Task: among 10 crystals that contain magnesium, find one with a minimum direct gap of 1.504 eV, within 0.200 eV. The minimum direct gap is calculated one candidate at a time with HSE06 in VASP 6.6.1.

Earlier calculations give the formation energy of each candidate:

```
candidate,structure,formation energy (eV/atom)
Mg3N2,P6_3/mmc,-0.76
La2MgSiO6,R-3,-3.33
MgZrTlIr,F-43m,-0.40
Mg5HgO6,P-6m2,-2.25
Mg4ZnSnO6,P-3m1,-2.17
MgS,P4_2/mnm,-1.53
Mg4ZnCdO6,P-3m1,-2.28
KMg4As2P,P4/mmm,-0.75
MgSnPbSe3,P3m1,-0.76
Mg2SiGeO6,C2/m,-2.41
```

In earlier results on crystals that contain magnesium, formation energies and minimum direct gaps mostly move in opposite directions: a higher formation energy, a smaller minimum direct gap. That guides the choice.

To begin, Mg3N2 was calculated. It gives 2.537 eV. Too high. A crystal with a higher formation energy comes next: MgZrTlIr, at -0.40 eV/atom. It gives 1.618 eV. That matches 1.504 eV within the tolerance, so this is the crystal.